## Selection of a crystal with a specified refractive index at 589 nm with excitons from crystals of space group I4/mmm

The aim was to identify, among 9 crystals of space group I4/mmm, a crystal whose refractive index at 589 nm with excitons equals 1.910 to within 0.010. Calculations at the HSE06+BSE level were run with VASP for one candidate at a time. All structures had been relaxed previously, using r2SCAN. The following table lists the candidates together with their known mean atomic mass.

```
candidate	mean atomic mass (u)
Ba2HfO4	73.9
Ca2SiO4	24.6
BaO2	56.4
Sr2SiO4	38.2
Ba2GeO4	58.8
Mg6CdO7	26.4
Mg4ZnO5	24.3
Ba2ZrO4	61.4
Mg6ZnO7	23.1
```

Among crystals of space group I4/mmm, a higher mean atomic mass has mostly been found together with a higher refractive index at 589 nm with excitons in earlier results. The choice of the next candidate is guided by this.

The first candidate was Mg6CdO7, for which a refractive index at 589 nm with excitons of 1.849 was obtained.

The value falls short of the target. Accordingly, BaO2, whose mean atomic mass is higher at 56.4 u, was calculated next and yielded 1.912.

This crystal is therefore the one that was sought, and the search is ended.